## Screening crystals that contain tin by effective hole mass

I looked for a crystal among 11 crystals that contain tin with an effective hole mass of 1.8 mₑ within 0.1 mₑ, calculating one candidate at a time with rev-vdW-DF2 in VASP 6.6.1.

Earlier calculations already give the minimum direct gap of every candidate. They are listed below.

```
candidate    structure  minimum direct gap (eV)
Ge5Sn3Se5S3         Pm                    0.741
ZrSnF6            P2/c                    4.095
HfSn2S6           C2/m                    0.820
Ge5Sn3Se8           P1                    0.838
ZnSnSeS            R3m                    0.898
CdSnO2            Aem2                    1.682
CaSnI2F2          P4mm                    2.191
SnPbI4            R-3m                    1.865
Ge3SnI8          P-6m2                    1.853
BaSnO2          P4/nmm                    2.316
Ca3SnBr8          P3m1                    2.476
```

Earlier results for crystals that contain tin show that those with a larger minimum direct gap mostly have a larger effective hole mass. I used this to choose the candidates.

1. The first candidate is Ca3SnBr8, with an effective hole mass of 2.7 mₑ.
2. The result is above the target, so I took ZnSnSeS, with a smaller minimum direct gap of 0.898 eV. It gives 0.4 mₑ.
3. That is too low, so the next candidate has a larger minimum direct gap: BaSnO2, at 2.316 eV. It gives 1.8 mₑ.

That meets the target of 1.8 mₑ, and the search stops after three runs.